Aim of this series: pick out, from 11 crystals that contain indium, a crystal with an effective hole mass of 2.8 mₑ within 0.1 mₑ, calculating one candidate at a time with HSE06 in VASP 6.6.1.

For each candidate the band gap had been calculated before. The table gives these values.

```
candidate	structure	band gap (eV)
GaInAg2O4	P2/m	1.7
VInO4	I4_1/a	3.2
In2S3	R-3c	1.5
InBN2	R3m	2.1
InAlSb2	P3m1	1.1
AlInO3	R3c	4.2
In6AsN5	P31m	0.4
In2Ge2O7	C2/m	3.9
Al5InP6	P3m1	2.1
GaIn6As7	R3	0.5
Li2InBS4	I-4	4.2
```

Previous results for crystals that contain indium had shown that the effective hole mass was mostly larger where the band gap was larger. This was used to pick candidates. First candidate: VInO4. Its effective hole mass came out as 1.8 mₑ. Below target, so the search went to AlInO3, whose band gap of 4.2 eV is larger. Result: 2.8 mₑ. The value fell within the tolerance, so the search ended with this crystal.